# Controlling the band gap of SrClF (P4/nmm) through the biaxial strain in the (001) plane

A search was made for the biaxial strain in the (001) plane at which the band gap of SrClF (P4/nmm) equals 5.641 eV to within 0.010 eV, using PBEsol as implemented in VASP 6.6.1. Only the settings -2.4, -1.2, 0, +1.2 and +2.4 % can be examined, as the runs are restricted to these values.

The first calculation, at 0 %, gives 5.729 eV. This is too high, and a single run does not show in which direction to move, so a second calculation is made at +2.4 %. It gives 5.830 eV. A straight line through the last two results reaches the target at about -2.1 %. The nearest available setting is -2.4 %, which gives 5.635 eV. This is close enough to the target of 5.641 eV, and the search ended after three runs.